### Finding the biaxial strain in the (0001) plane at which NbFeSe4 (P-6m2) reaches a target maximum atomic spin moment

Calculations with LDA in GPAW 26.7.0 with local orbitals are used to determine the biaxial strain in the (0001) plane at which the maximum atomic spin moment of NbFeSe4 (P-6m2) equals 1.473 μB, within a tolerance of 0.006 μB. The calculations use structures that had previously been relaxed with rev-vdW-DF2. Calculations can be carried out only at the following settings: -2.4, -1.2, 0, +1.2 and +2.4 %.

The run at 0 % serves as a starting point and gives 1.524 μB. This lies above the target. A second run at +2.4 % is needed to establish the direction, and it gives 1.603 μB. A linear estimate from the last two runs places the target near -1.5 %. We therefore run at -1.2 %, the closest setting available, and obtain 1.488 μB. The value moved toward the target without reaching it. Continuing in the same direction, -2.4 % gives 1.472 μB. This result lies within the tolerance of the target, and the search ends here. If one interpolates between the runs, the value 1.473 μB itself corresponds to a setting of about -2.32 %.